**Screening of crystals that contain nitrogen by band gap**

Which of 11 crystals that contain nitrogen has a band gap of 1.354 eV, within 0.100 eV? The band gap is calculated with PBE in GPAW, one candidate at a time. The crystal structures were relaxed beforehand with PBEsol. The known mean atomic mass of the candidates is as follows.

| candidate | mean atomic mass (u) |
|---|---|
| GaAl3N4 (Pm-3m) | 25.8 |
| MoN (NiAs type) | 55.0 |
| TiNbN2 (P4/mmm) | 42.2 |
| Cd2SiGeN4 (P2_1) | 47.7 |
| GeSn2N4 (I-42d) | 52.3 |
| Si2N2O (Cmc2_1) | 20.0 |
| Ti2SeN2 (Cmc2_1) | 40.5 |
| TiCr2MoN4 (P2/m) | 38.0 |
| Al2GaInN4 (Cm) | 36.8 |
| AlGa2BN4 (Cm) | 29.2 |
| HfNb2MoN4 (Pmm2) | 64.5 |

Earlier results for crystals that contain nitrogen show that those with a higher mean atomic mass mostly have a smaller band gap. This trend guides the choice of candidates. Starting with Si2N2O, the result is 5.186 eV. Above the target, the search moves to a higher mean atomic mass and takes GeSn2N4 (52.3 u). This gives 0.733 eV. Joining the last two results by a straight line gives about 47.8 u as the mean atomic mass for the target. Cd2SiGeN4, with 47.7 u, is nearest among those left and gives 1.413 eV. This crystal satisfies the tolerance and is the one looked for, and the search concludes after three runs.